Task: find the pressure at which the density of Al7NiPt2Ru4 (P4mm) reaches 9.41 g/cm³, within 0.03 g/cm³. Calculations use PET-OMat-S in UPET. The search is confined to 0, 4, 8 and 12 GPa, since runs are possible at these settings only.

Run 1 at 0 GPa: 9.07 g/cm³. Status: the value is too low. It is known that pressure raises the density. Setting 8 GPa lies on the side this indicates, and its result is 9.43 g/cm³.

The search ends here, since the result is close enough to the target. Total: two runs. From the runs, the setting for exactly 9.41 g/cm³ is estimated by interpolation at about 7.56 GPa.